The question here is at which biaxial strain in the (0001) plane the mean nearest-neighbour distance of LuB2 (P6/mmm) reaches 2.104 Å, within 0.001 Å. Calculations with r2SCAN in GPAW are used to answer it. Only the settings -1.5, -1, -0.5 and 0 % were available for the runs.

With 0 % as the first setting, the result is 2.119 Å.

It is known that stretching a crystal usually moves its atoms apart. With the present value too high, the next run therefore uses -1 %, which yields 2.104 Å.

Here the tolerance is met, and the search stops after two runs in total.